Which of 11 crystals of four elements has an effective hole mass of 1.540 mₑ, within 0.030 mₑ? I calculated the effective hole mass for one candidate at a time, using rSCAN in VASP 6.6.1. The geometries come from a prior relaxation with LDA.

Previous calculations provide the band gap for all candidates, as follows:

```
candidate   structure  band gap (eV)
MgZn3CdS5         R3m            2.3
Li5GaTeN2      P4/mmm            0.8
Sr4SiIBr3       P-43m            0.5
Ge2SnTe2Se       P3m1            0.3
MgZn3HgS5         R3m            1.6
Li5AlTeN2      P4/mmm            0.8
Y2Al3GaN6        P3m1            1.0
SiGeSn2O8        Immm            2.4
La2ScAlO6      P4/mmm            3.4
Sc2Al3GaN6       P3m1            1.4
Mg2SiGeN4          Pc            4.2
```

The choice of candidates rests on earlier results for crystals of four elements: those with a larger band gap mostly have a larger effective hole mass. For Li5AlTeN2, the first candidate, the result is 0.598 mₑ. Below the target. La2ScAlO6 has a larger band gap, 3.4 eV, and gives 0.752 mₑ. The result is below the target, so I took Mg2SiGeN4, with a larger band gap of 4.2 eV. It gives 1.553 mₑ. This crystal is the one being sought, so the search ends after three runs.